PBEsol calculations in the unnamed code, done one candidate at a time, are used to find which of 14 mercury-doped crystals has a substitution energy within 0.200 eV of 8.022 eV. The following table collects the distance to the site's neighbours of the candidates, as obtained in earlier calculations.

```
candidate,crystal structure,defect,mean distance to neighbours (Å)
CaCuP,P6_3/mmc,"Hg-doped, cell of 24 atoms",2.476
InAs,rock salt,"Hg-doped, cell of 32 atoms",2.842
MgAlInO4,R3m,"Hg-doped, cell of 28 atoms",2.145
HfTiGa4,I-4m2,"Hg-doped, cell of 24 atoms",2.857
Al4As3P,Amm2,"Hg-doped, cell of 64 atoms",2.566
GaInO3,Cm,"Hg-doped, cell of 30 atoms",2.271
La2Al3In,Pmm2,"Hg-doped, cell of 24 atoms",2.709
GaAs,wurtzite,"Hg-doped, cell of 36 atoms",2.573
Ga3AlAs4,Pm-3m,"Hg-doped, cell of 32 atoms",2.770
GaCuSe2,I-42d,"Hg-doped, cell of 32 atoms",2.608
AlGaIn2SbAs3,Pm,"Hg-doped, cell of 32 atoms",2.632
ZnCdSi2As4,I-4,"Hg-doped, cell of 64 atoms",2.610
Ga4InAs5,R3m,"Hg-doped, cell of 40 atoms",2.583
CdTe,P3_121,"Hg-doped, cell of 24 atoms",2.848
```

We can use a trend from earlier results for mercury-doped crystals: those with a larger distance to the site's neighbours mostly show a lower substitution energy.

Hg-doped CaCuP is the first candidate. Its result is 1.329 eV. Since the result is below the target, the next candidate should have a smaller distance to the site's neighbours. We choose Hg-doped MgAlInO4 (2.145 Å), which gives 8.063 eV. The result is within the tolerance, so this is the crystal we were looking for.